**Finding the right work function among single layers**

Looking for a work function of 5.56 eV within 0.05 eV among 9 single layers, calculating one candidate at a time with PW91 in VASP. Earlier calculations give the mean nearest-neighbour distance for all candidates, collected in this table.

| candidate | mean nearest-neighbour distance (Å) |
|---|---|
| VS2 | 2.354 |
| TiSnSe4 | 2.616 |
| HfTe2 | 2.900 |
| Ge2P2Te | 2.450 |
| HfSnSe4 | 2.704 |
| NbTe2 | 2.816 |
| VTe2 | 2.705 |
| ReTe2 | 2.711 |
| NbMoS4 | 2.435 |

The choice is guided by earlier results for single layers, where a larger mean nearest-neighbour distance mostly came with a smaller work function.

Ge2P2Te goes first and gives 5.03 eV. Too low, so we chose VS2, with a smaller mean nearest-neighbour distance of 2.354 Å. It gives 5.55 eV. That matches 5.56 eV within the tolerance, so this is our crystal.